**Searching crystals that contain magnesium for a target minimum direct gap**

Which of 13 crystals that contain magnesium had a minimum direct gap of 1.52 eV, within 0.20 eV? To find out, we calculated the minimum direct gap of one candidate at a time, using revTPSS in VASP 6.6.1. Before these calculations, the crystal structures had been relaxed with PBE. The mean atomic mass of each candidate was known beforehand and is listed below.

```json
[
  {"candidate": "MgSn2O3", "structure": "P3m1", "mean atomic mass (u)": 52},
  {"candidate": "Mg3In2N4", "structure": "C2/c", "mean atomic mass (u)": 40},
  {"candidate": "MgO", "structure": "Pm-3n", "mean atomic mass (u)": 20},
  {"candidate": "Mg2GeSnO6", "structure": "R3", "mean atomic mass (u)": 34},
  {"candidate": "NaLaMgMoO6", "structure": "F-43m", "mean atomic mass (u)": 38},
  {"candidate": "Ca2Li2Mg2O5", "structure": "P-3m1", "mean atomic mass (u)": 20},
  {"candidate": "MgZnO2", "structure": "Pmmn", "mean atomic mass (u)": 30},
  {"candidate": "MgCdW2O8", "structure": "P2", "mean atomic mass (u)": 53},
  {"candidate": "MgZn4CdO6", "structure": "P3m1", "mean atomic mass (u)": 41},
  {"candidate": "Mg3ZnO4", "structure": "R-3m", "mean atomic mass (u)": 25},
  {"candidate": "MgF2", "structure": "rutile", "mean atomic mass (u)": 21},
  {"candidate": "Sr2Li2Mg2O5", "structure": "P-3m1", "mean atomic mass (u)": 29},
  {"candidate": "MgZrAl2O6", "structure": "R32", "mean atomic mass (u)": 27}
]
```

We used a trend seen in earlier results for crystals that contain magnesium: those with a higher mean atomic mass mostly had a smaller minimum direct gap. This guided which candidate we picked.

We started with Ca2Li2Mg2O5. Its minimum direct gap was 4.33 eV. The result was above the target. We therefore picked Mg3In2N4, with a higher mean atomic mass of 40 u, and got 0.15 eV. A straight line through the last two results put the target at a mean atomic mass of about 33 u. Of the candidates left, Mg2GeSnO6 came nearest (34 u), and it gave 3.17 eV. From a linear estimate through the last two points, the target lay near a mean atomic mass of 37 u. The nearest candidate left was NaLaMgMoO6, with 38 u. Its result was 1.98 eV. The results and the rule behind the search told us that the wanted crystal should have a mean atomic mass between 38 u and 40 u. Since no candidate we had not yet tried lay in that range, we stopped there. Of the crystals we computed, NaLaMgMoO6 came closest, with a value of 1.98 eV.